Which of 16 crystals of space group R3 that contain oxygen had a volume per atom of 11.052 Å³, within 0.100 Å³? To find out, we calculated the volume per atom of one candidate at a time, using SevenNet-0+D3(BJ) in SevenNet.

To guide the search, we used the mean atomic mass, which was already known for all candidates. The table below gives it.

| candidate | mean atomic mass (u) |
|---|---|
| AlInO3 | 37.96 |
| Mg2GeSnO6 | 33.59 |
| HfZn2SnO6 | 52.40 |
| In3BiO6 | 64.94 |
| ScGaIn2O6 | 44.03 |
| Al3BiO6 | 38.59 |
| LiTa2AuO6 | 66.18 |
| TiZn2SnO6 | 39.33 |
| Zn2SiSnO6 | 37.35 |
| Zn2GeSnO6 | 41.81 |
| KLiTa2O6 | 50.39 |
| MgCdGe2O6 | 37.80 |
| Cd2SiGeO6 | 42.15 |
| KLiBi2O6 | 56.00 |
| MgZnSn2O6 | 42.31 |
| ZnPO3 | 28.87 |

We used a trend seen in earlier results for crystals of space group R3 that contain oxygen: those with a higher mean atomic mass mostly had a larger volume per atom. This guided which candidate we picked. As the first candidate we took In3BiO6. The result was 13.811 Å³. This was too high, so next we chose a crystal with a lower mean atomic mass: MgZnSn2O6, whose mean atomic mass is 42.31 u. It gave 11.570 Å³. A straight line through the last two results gave about 37.08 u for the mean atomic mass we needed. The closest candidate still available was Zn2SiSnO6, at 37.35 u, and it gave 10.375 Å³. We drew a straight line through the last two results. It reached the target at a mean atomic mass of about 40.16 u, so we took TiZn2SnO6, the closest remaining candidate at 39.33 u. It gave 11.065 Å³. Since this matched the target of 11.052 Å³ closely enough, we had found the crystal we wanted.